Picking one of the films with (110) faces that contain nitrogen by its band gap

Goal: find, among 8 films with (110) faces that contain nitrogen, one with a band gap of 0.80 eV (±0.10 eV). Each candidate is calculated in turn with PBE in VASP. Here are the candidates with their mean nearest-neighbour distance, taken from earlier calculations:

\begin{tabular}{lrrr}
\hline
candidate & crystal structure & film & mean nearest-neighbour distance (Å) \\
\hline
Ca3BN3(110) & P4/mmm & 10.1 Å & 1.895 \\
Sc3In2N5(110) & I4/mmm & 4.6 Å & 2.186 \\
Li2Zn3InN3(110) & – & 10 Å, In at the surface & 2.097 \\
YSc2GaIn2N6(110) & – & 10 Å, Ga at the surface & 2.160 \\
LaNO4(110) & I4\_1/amd & 7.5 Å & 1.571 \\
Si2N2O(110) & Cmc2\_1 & 4.7 Å & 1.642 \\
GaN(110) & zinc blende & 9.7 Å & 1.925 \\
InN(110) & zinc blende & 14.3 Å & 2.156 \\
\hline
\end{tabular}

For films with (110) faces that contain nitrogen, previous calculations show mean nearest-neighbour distance and band gap mostly moving in opposite directions: a larger mean nearest-neighbour distance, a smaller band gap. The choice follows from that. Starting with GaN(110): 1.45 eV. Too high. A larger mean nearest-neighbour distance should help, so Li2Zn3InN3(110) (2.097 Å) comes next and yields 0.87 eV. So this one matches 0.80 eV, and the search ends here.